Crystals of three elements screened for a target Young's modulus

Which of 16 crystals of three elements has a Young's modulus of 144.05 GPa, to within 8.00 GPa? Candidates are calculated one after another with SevenNet-0 in SevenNet.

The mean nearest-neighbour distance of each candidate is known from earlier calculations and is listed below.

| candidate | structure | mean nearest-neighbour distance (Å) |
|---|---|---|
| Zn4CdO5 | R3m | 2.014 |
| NbInO4 | P2/c | 1.981 |
| YGaN2 | P-4m2 | 2.101 |
| Nb8CN7 | P-3m1 | 2.204 |
| Nb2V3Mo | R-3m | 2.684 |
| LuAl3O6 | R3 | 1.910 |
| NiCu5O8 | R-3m | 1.942 |
| YCrO3 | R3c | 2.048 |
| Zn2CuO3 | P6_3mc | 1.987 |
| Lu3PbS4 | Pm-3m | 2.782 |
| FeNi3B4 | Cm | 1.939 |
| Si4Ge5Pb | Imm2 | 2.454 |
| Ga5SbAs4 | R3m | 2.500 |
| AlGa2P3 | P3m1 | 2.383 |
| AuSi2Pb2 | Aea2 | 2.681 |
| Al5Cu4Ag | Cm | 2.489 |

The search is guided by earlier results for crystals of three elements: in these, a larger mean nearest-neighbour distance is mostly accompanied by a lower Young's modulus.

The search begins with Zn4CdO5, for which the calculated Young's modulus is 84.46 GPa. This lies below the target. With its smaller mean nearest-neighbour distance of 1.910 Å, LuAl3O6 is calculated next and gives 249.97 GPa. The straight line defined by the last two results meets the target at a mean nearest-neighbour distance of approximately 1.977 Å. The next calculation is therefore for NbInO4, whose mean nearest-neighbour distance of 1.981 Å is the closest available, and it gives 139.04 GPa. With this result inside the tolerance, the crystal sought has been found after three runs.